At which pressure does SiGe (P3m1) reach a lattice parameter a of 3.8893 Å, within 0.0030 Å? We settle this with Tersoff calculations done in LAMMPS. We can run the calculation at 0, 1, 2 and 4 GPa, but not at settings between these values.

Our first calculation was done at 0 GPa. It gives 3.9196 Å. Our current value was too high. Physics helps here: pressure usually shortens the lattice parameters. That fixes the side of the next setting, 1 GPa, and the run there gave 3.9049 Å. A straight line through the last two runs reaches the target at about 2.1 GPa. The nearest setting available is 2 GPa, and it gives 3.8909 Å. The value is within the tolerance, and we stopped the search at this point, after three runs in total.

The following table gives every run from this report, listed in the order in which it was done.

| pressure (GPa) | a (Å) |
|---|---|
| 0 | 3.9196 |
| 1 | 3.9049 |
| 2 | 3.8909 |